Among 8 crystals with the zinc-blende structure, which one has an effective electron mass of 0.34 mₑ, to within 0.01 mₑ? Candidates are calculated one after the other with rSCAN in VASP. For all candidates, the band gap has already been calculated. The values are collected below.

```
candidate  band gap (eV)
ZnS                  2.7
ZnSe                 1.8
SiC                  1.7
ZnO                  1.1
SiSn                 0.7
AlP                  1.9
InP                  1.0
BeSe                 3.1
```

Previous calculations on crystals with the zinc-blende structure show a tendency for the effective electron mass to be larger when the band gap is larger. This tendency informs the choice of the next candidate.

Starting with ZnSe, the result obtained is 0.12 mₑ. As the result is too low, a candidate with a larger band gap is taken next. For BeSe (3.1 eV), the calculation gives 0.34 mₑ. This crystal meets the criterion, and no further candidates need to be examined.